# Identifying a candidate with the required electron affinity among single layers

Among 12 single layers, one is sought whose electron affinity equals 4.41 eV to within 0.07 eV. Calculations with SCAN in GPAW are made for a single candidate at a time. Prior to these calculations, all structures had been relaxed using PBEsol. Earlier calculations give the following values of band gap for the candidates.

| candidate | band gap (eV) |
|---|---|
| ZrSnS4 | 0.60 |
| HfTiSe2S2 | 0.91 |
| Sc2Sb2Te3S3 | 1.03 |
| SnSe2 | 1.04 |
| BiI3 | 2.78 |
| ZrHfS4 | 1.42 |
| SbI3 | 2.39 |
| BiSbI6 | 2.51 |
| CrCl3 | 3.10 |
| InS | 2.29 |
| GeP | 1.87 |
| SnSO4 | 4.77 |

In earlier work on single layers, those with a larger band gap were mostly found to have a smaller electron affinity. Candidates are picked with this in mind. The search starts with ZrHfS4, which gives 5.27 eV. This is too high, so a crystal with a larger band gap comes next: BiSbI6, whose band gap is 2.51 eV. It gives 3.91 eV. A straight line through the two most recent results gives an estimated band gap of 2.11 eV for the target. InS, whose band gap of 2.29 eV is the nearest available, gives 4.40 eV. This meets the target of 4.41 eV to within tolerance, and the search among the crystals ends.